Goal for Ga4AsP3 (Pmm2): find the share of P replaced by N at which its density reaches 4.65 g/cm³, within 0.07 g/cm³. We calculate this with PBE in SIESTA 5.4.2. The available settings are limited to 0, 33.3, 66.7 and 100 %, and the answer must be sought among these.

We started at 0 % and got 4.23 g/cm³. Since the first run already used an extreme setting and its value was too low, the search can only move one way. 66.7 % is next and gives 5.09 g/cm³. A straight line through the last two runs hits the target at about 33 %. The nearest available setting is 33.3 %, which gives 4.63 g/cm³. This falls within the tolerance of the target, and the search ends after three runs.